Out of 10 crystals of space group I4/mmm that contain selenium, I wanted one whose mean nearest-neighbour distance came to 2.900 Å within 0.020 Å. I ran r2SCAN calculations in VASP, one candidate after another. The mean atomic mass of each candidate was already known and is listed below.

| candidate | mean atomic mass (u) |
|---|---|
| Na2HgSe2 | 80.90 |
| AgTeSe2 | 98.35 |
| Ba2MnCu2Se2O2 | 71.85 |
| Ag2Se | 98.24 |
| Eu2HgTe2Se | 139.78 |
| AgTe2Se | 110.51 |
| BaAg2Se2 | 102.20 |
| Hf3Nb2Se10 | 100.73 |
| Pb3Te2Se | 159.30 |
| Pb3SeS2 | 127.45 |

I relied on a trend seen in earlier results for crystals of space group I4/mmm that contain selenium: a higher mean atomic mass mostly came with a larger mean nearest-neighbour distance. The search began with Na2HgSe2, for which I got 2.667 Å. The result fell short, so the next pick was AgTe2Se, which has a higher mean atomic mass (110.51 u). That gave 2.905 Å. Since that was close enough to 2.900 Å, this crystal was the one sought.